Question: which of these 11 crystals with the zinc-blende structure reaches a width of the top valence band of 3.2 eV, within 0.1 eV? We answer it with PBEsol in the unnamed code, one candidate per run.

The table below lists the known mean atomic mass of each candidate.

| candidate | mean atomic mass (u) |
|---|---|
| TlBr | 142.1 |
| AgI | 117.4 |
| BP | 20.9 |
| GaP | 50.3 |
| CdS | 72.2 |
| CuI | 95.2 |
| BeTe | 68.3 |
| ZnSe | 72.2 |
| AlN | 20.5 |
| LaN | 76.5 |
| KI | 83.0 |

Earlier results for crystals with the zinc-blende structure show a pattern. Those with a higher mean atomic mass mostly have a smaller width of the top valence band. This guides our choice. We start with CuI. Its width of the top valence band comes out as 1.7 eV. Too low. We move to a lower mean atomic mass and choose GaP, whose mean atomic mass is 50.3 u. The result is 3.5 eV. We draw a straight line through the last two results. It points to a mean atomic mass of about 57.8 u. The closest remaining crystal is BeTe (68.3 u). Its result is 3.3 eV. This matches the target of 3.2 eV. The search ends here.